Among 15 single layers, which one reaches an electron affinity of 5.36 eV within 0.10 eV? The electron affinity is calculated for a single candidate at a time, using AM05 in SIESTA. The following table summarises what earlier calculations tell us about the band gap of each candidate.

| candidate | band gap (eV) |
|---|---|
| HfSn2S6 | 0.839 |
| Hg2WO4 | 2.340 |
| GeS | 1.348 |
| ZnCl2 | 4.954 |
| ZnCd3F8 | 4.021 |
| AgSbBr4 | 1.322 |
| CuSbBr4 | 0.530 |
| GaIn5Te2Se4 | 1.405 |
| CrCl3 | 1.626 |
| AlClO | 5.989 |
| ZnCd3I8 | 2.454 |
| AgBiP2Se6 | 1.362 |
| LiSbBr4 | 2.031 |
| HfMoSnS6 | 0.267 |
| Hg2MoO4 | 2.335 |

Within single layers, earlier results show the band gaps and electron affinities mostly moving in opposite directions, with a larger band gap usually meaning a smaller electron affinity. This is what guides our choice.

We start with GaIn5Te2Se4, which gives 4.13 eV.

That is too low, so next comes a crystal with a smaller band gap: HfMoSnS6, whose band gap is 0.267 eV. It gives 5.39 eV.

So this is the crystal in question, and no further candidates need to be checked.